### Tuning the density of BaFeO3 (cubic perovskite) by share of Ba replaced by Sr

Using HSE06 in the unnamed plane-wave code, we looked for the share of Ba replaced by Sr at which the density of BaFeO3 (cubic perovskite) comes to 6.06 g/cm³, allowing a deviation of 0.06 g/cm³. The available runs are restricted to 0, 33.3, 66.7 and 100 %, and intermediate settings were not computed.

We started at 66.7 %, which gives 5.95 g/cm³.

Since the value is too low and one run cannot tell which way to go, we checked 33.3 % as well and found 6.26 g/cm³.

Between the neighbouring settings 33.3 % and 66.7 % the result crosses the target of 6.06 g/cm³, but neither lies within the tolerance, so no available setting fits. Of the two, 66.7 % comes closest with 5.95 g/cm³, and a linear estimate puts the target at about 55 %.